We have been working through 11 crystals with the half-Heusler structure to find one with a lattice parameter a of 6.2941 Å, within 0.0600 Å, by calculating the lattice parameter a of each candidate in turn with CHGNet 0.3.0 in the chgnet package. The mean atomic mass of every candidate is already known and is listed in the table below.

| candidate | mean atomic mass (u) |
|---|---|
| ZrCoBi | 120 |
| HfSO | 76 |
| ZrSO | 46 |
| LuAuSn | 164 |
| CaBrCl | 52 |
| LiZnN | 29 |
| ZrNiSn | 90 |
| TiSO | 32 |
| TiPtSi | 90 |
| LaPtBi | 181 |
| DyPtBi | 189 |

Since earlier work on crystals with the half-Heusler structure found that a higher mean atomic mass usually accompanies a larger lattice parameter a, the candidates were chosen with this in mind. For ZrNiSn, the first candidate, the lattice parameter a turned out to be 6.1582 Å. This is too low, so we turned next to a crystal with a higher mean atomic mass, namely LuAuSn, whose mean atomic mass is 164 u. It gave 6.6513 Å. Drawing a straight line through the two most recent results points to a mean atomic mass of roughly 110 u. Among the candidates left, ZrCoBi lies closest, at 120 u, and its calculation returned 6.2545 Å. With this result the sought crystal had been found, and no further candidates were examined.